This search covers 11 crystals that contain germanium and targets a band gap of 6.90 eV within 0.20 eV. The band gap is calculated for each candidate in turn, with PBE0 in VASP 6.6.1. The crystal structures were relaxed beforehand with PBEsol. The table below gives the known mean atomic mass of every candidate.

```
candidate,structure,mean atomic mass (u)
ZrSi4GeN8,Pm,27.73
Ba4GeBr4,P-43m,104.62
Si3GeO8,Pmmm,23.74
Mg4GeSn,P4/mmm,48.09
Si11Ge3,R3m,37.63
BaGe2SnO7,Imma,46.66
ZrTiGe2O6,I4mm,38.03
HfGeO3,cubic perovskite,59.82
Ti4Ni4SiGe3,P-43m,56.02
GeO2,I4_1/amd,34.88
SiGeO4,Pmmm,27.45
```

For crystals that contain germanium, earlier results suggest that the band gap is mostly smaller where the mean atomic mass is higher, and the search follows this trend.

1. The first candidate is Ba4GeBr4, with a band gap of 1.18 eV.
2. Since the value falls short, we try ZrTiGe2O6, whose mean atomic mass is lower at 38.03 u. It gives 3.15 eV.
3. The value is too low, and Si3GeO8, having a lower mean atomic mass of 23.74 u, is therefore examined. It gives 6.79 eV.

This crystal is the one we were looking for, and the search ends here after three runs.